This search looks for the share of C replaced by Si that brings the lattice parameter a of C (diamond) to 4.2476 Å, with a tolerance of 0.0900 Å, using PBE calculations run in CP2K. We were able to run the calculations at 0, 37.5, 62.5, 87.5 and 100 %, and at no other settings.

Starting at 62.5 %, we obtain 4.6600 Å. The first value is too high. A run at 87.5 % is needed to establish the direction, and it gives 5.1892 Å. From a straight line through the latest two values, the target falls at roughly 43 %. Running the nearest setting, 37.5 %, gives 4.1974 Å. The search is therefore complete after three runs.